Calculations with CHGNet 0.3.0, performed in the chgnet package, were used to establish at which biaxial strain in the (001) plane the volume per atom of La4Ni3O8 (I4/mmm) came to 14.18 Å³ within a tolerance of 0.02 Å³. The calculations were restricted to -1, 0, +1 and +2 %, and no other settings were available.

At 0 %, the initial calculation yielded 13.84 Å³. The current value was too low, and because stretching a crystal usually gives it more volume, the search turned to the side this implied. At +1 % the result was 14.00 Å³. From a linear estimate based on the last two runs, the target was expected at about +2.1 %. The next run, at +2 %, gave 14.19 Å³. This met the target of 14.18 Å³ within the tolerance, and no further runs were made.